The task is to find the biaxial strain in the (0001) plane at which LaYAl2O6 (R32) has a band gap of 6.645 eV, to within 0.020 eV. I use HSE06@PBE in GPAW for the runs. For the structures, I used the result of a relaxation with PBEsol done before these runs. Calculations can be run at -2.4, -1.2, 0, +1.2 and +2.4 %, but not at values in between or beyond these.

At 0 %, the first calculation yields 6.681 eV.

Too high so far. I need a second point to see the direction, and the run at +2.4 % gives 6.718 eV.

A straight line through the last two runs reaches the target at about −2.3 %. The nearest available setting is −2.4 %, which gives 6.433 eV.

The target lies between the results at −2.4 % and 0 %, so I run at −1.2 %, which lies between them. It gives 6.579 eV.

Neither −1.2 % nor 0 % is close enough, although the target of 6.645 eV lies between their results and no setting sits between them. The better of the two is 0 % at 6.681 eV. Drawing a straight line between the two results, I estimate about −0.4 %.